Searching crystals of space group P-3m1 for a chosen basal-plane phonon-limited resistivity at 300 K

The target is a basal-plane phonon-limited resistivity at 300 K of 17.39 μΩ cm, with a tolerance of 3.00 μΩ cm. There are 9 crystals of space group P-3m1 to choose from. We calculate them one at a time, with r2SCAN in the unnamed plane-wave code.

The next table shows one known value per candidate. It is the Drude plasma energy, taken from earlier calculations.

\begin{tabular}{lr}
\hline
candidate & Drude plasma energy (eV) \\
\hline
AuPdSn2 & 7.0 \\
Al2Cu & 7.7 \\
Y3Mg2Zn & 3.6 \\
Zr2PC & 3.5 \\
HfV2C3 & 3.8 \\
ZrNb2C3 & 5.4 \\
Ru3Si2 & 6.2 \\
TaMo2 & 7.4 \\
WMo2 & 7.9 \\
\hline
\end{tabular}

The Drude plasma energy is a good guide here. For crystals of space group P-3m1, earlier results show that a higher Drude plasma energy mostly means a lower basal-plane phonon-limited resistivity at 300 K. We choose candidates with this in mind. Let us begin with TaMo2. Its basal-plane phonon-limited resistivity at 300 K is 4.97 μΩ cm. The value lies below the target. The next candidate should have a lower Drude plasma energy. AuPdSn2 has 7.0 eV, and it gives 10.96 μΩ cm. By a straight line through the last two points, the target lies near 6.6 eV in Drude plasma energy. Ru3Si2 (6.2 eV) is nearest and gives 25.45 μΩ cm. After three runs, the search has not found the crystal it was looking for. The search rule and the results so far both point to a Drude plasma energy between 6.2 eV and 7.0 eV. We checked the remaining candidates against this range. None of them falls inside it. For comparison, the closest result was 10.96 μΩ cm, for AuPdSn2.